The study searches 12 crystals that contain germanium for one with a minimum direct gap of 0.50 eV, within 0.03 eV. We compute the minimum direct gap for one candidate after another, using SCAN in GPAW. The structures come from a prior relaxation with rev-vdW-DF2. The table lists the mean atomic mass of each candidate, which is already known.

| candidate | structure | mean atomic mass (u) |
|---|---|---|
| GeSnSe2 | Pmc2_1 | 87.32 |
| Ge3SnTeSe3 | Pm | 87.64 |
| Ge2SeS | Pmc2_1 | 64.07 |
| YGe2SbTe5 | P3m1 | 110.44 |
| Ge4Te2SeS | Pm | 82.09 |
| Ge2SeS | P2_1/m | 64.07 |
| ScGe2SbSe5 | P3m1 | 78.54 |
| GeBiSb3Te7 | P3m1 | 128.34 |
| GeSnSe2 | Pmn2_1 | 87.32 |
| Y2Ge2Te5 | P-3m1 | 106.79 |
| Ge2Sn2TeSe2S | Pm | 87.54 |
| GeSnO2 | P4mm | 55.83 |

The search draws on earlier results for crystals that contain germanium, in which the minimum direct gap is mostly smaller where the mean atomic mass is higher. The search starts with GeSnSe2 (Pmn2_1) and yields 0.94 eV. Too high. The next candidate, Y2Ge2Te5, has a higher mean atomic mass (106.79 u) and yields 0.95 eV. The rule of thumb fails for Y2Ge2Te5, whose result moves away from the target, showing that the mean atomic mass does not settle everything. The search proceeds. Since the value lies above the target, we choose a higher mean atomic mass and calculate GeBiSb3Te7 (128.34 u), which gives 0.18 eV. Too low. The next candidate, YGe2SbTe5, has a lower mean atomic mass (110.44 u) and yields 0.50 eV. This crystal is the one the search looks for, so it ends here.